The question is which of 12 crystals of space group P-4m2 has a longitudinal speed of sound of 5.6 km/s, within 0.1 km/s. We calculate the longitudinal speed of sound one candidate at a time, with CHGNet 0.3.0 in the chgnet package. We already know the mean atomic mass of all candidates, as follows.

```
candidate  mean atomic mass (u)
Mg2SeS                       40
GeSiC2                       31
Cd2SeS                       84
GaAlP2                       40
HgCdSe2                     118
Ga2SbAs                      84
GaInAs2                      84
GaAlSb2                      85
Zn2SeS                       60
AlInP2                       51
MgHgSe2                      96
GaAlAs2                      62
```

In earlier results for crystals of space group P-4m2, the mean atomic mass and the longitudinal speed of sound mostly move in opposite directions: a higher mean atomic mass tends to come with a lower longitudinal speed of sound. This informs which candidate we take.

First we calculate Cd2SeS and obtain 3.4 km/s.

That is too low, so we turn to a crystal with a lower mean atomic mass: GaAlP2, whose mean atomic mass is 40 u. It gives 5.6 km/s.

This crystal satisfies the requirement, and we can stop after two runs.